Target: a volume per atom of 28.80 Å³ for BaF2 (fluorite), within 0.60 Å³. The share of F replaced by Cl is varied. Runs use PBEsol in VASP 6.6.1. Runs are available only at 0, 25, 62.5, 75 and 100 %.

Starting at 0 % gives 19.20 Å³. The first run used the setting at the end of the range, and its value was too low. Only settings on one side remain. The next run uses 25 % and gives 22.98 Å³. The last two runs, joined by a straight line, point to about 63 %. The closest available setting is 62.5 %, which gives 27.45 Å³. A linear estimate from the last two runs puts the target at about 74 %. The next run is at 75 %, the nearest setting. Result: 28.99 Å³. This is within the tolerance. The search ends.